Finding a crystal with a given maximum zone-centre phonon frequency without LO shift among crystals of space group P6_3mc

The task: find one of 12 crystals of space group P6_3mc whose maximum zone-centre phonon frequency without LO shift is 803 cm⁻¹, within 20 cm⁻¹. We calculate candidates one by one with SevenNet-0 in SevenNet 0.13.0.

Earlier calculations give the bulk modulus of each candidate. The table lists them.

```
candidate,bulk modulus (GPa)
NbSiC2,194.5
Zn2CuO3,126.9
NbMnFe4,143.2
MgAuSn,55.2
VMnFe4,155.9
Sc2SeSO,90.5
MnZn4S5,65.2
TiNbInC,133.6
YNbInC,107.5
CaIn2SbP,38.9
HfSiC2,192.7
CaAlAsO,54.6
```

We draw on earlier results for crystals of space group P6_3mc. In these, a higher bulk modulus mostly means a higher maximum zone-centre phonon frequency without LO shift. That steers the choice.

1. We start with CaIn2SbP. The result is 204 cm⁻¹.
2. The value falls short. We choose NbSiC2, whose bulk modulus of 194.5 GPa is higher. The calculation yields 790 cm⁻¹.

This is within the tolerance of the target, and the search stops after two runs.